## Finding the biaxial strain in the (111) plane that gives Ni3Ge (Cu3Au type) its wanted maximum zone-centre phonon frequency without LO shift

We ask at which biaxial strain in the (111) plane the maximum zone-centre phonon frequency without LO shift of Ni3Ge (Cu3Au type) reaches 318 cm⁻¹, within 4 cm⁻¹, and answer this with calculations using r2SCAN in the unnamed code. Runs are available at -4.5, -3, -1.5 and 0 % and at no other settings.

At −4.5 %, the first calculation yields 368 cm⁻¹.

With the first run at the edge of the range and its value too high, every remaining candidate lies on one side. The search turns to −3 % and obtains 342 cm⁻¹.

The linear estimate from the last two runs points to about −1.6 %. We run the nearest available setting, −1.5 %, and obtain 318 cm⁻¹.

The value now falls within the tolerance, which ends the search after three runs.

For reference, the table below gives the full sequence of runs described so far.

```json
[
  {"strain (%)": -4.5, "max. phonon at Γ, no LO shift (cm⁻¹)": 368},
  {"strain (%)": -3, "max. phonon at Γ, no LO shift (cm⁻¹)": 342},
  {"strain (%)": -1.5, "max. phonon at Γ, no LO shift (cm⁻¹)": 318}
]
```